# Dependence of the mean nearest-neighbour distance of Cs2AgSbCl6 (Fm-3m) on the pressure

At what pressure does the mean nearest-neighbour distance of Cs2AgSbCl6 (Fm-3m) come to 2.79 Å, within 0.01 Å? To find out, calculations were run with r2SCAN in VASP 6.6.1. Calculations are available only at the settings 0, 2, 4 and 6 GPa.

The first run, at 0 GPa, gives 2.88 Å.

The value so far is too high. Since pressure usually brings the atoms closer together, the next run used 2 GPa, which gave 2.84 Å.

The last two results, joined by a straight line, point to about 4.5 GPa. Since the nearest available setting is 4 GPa, the next run is made there. It gives 2.79 Å.

This is close enough to the target of 2.79 Å, and the search stops.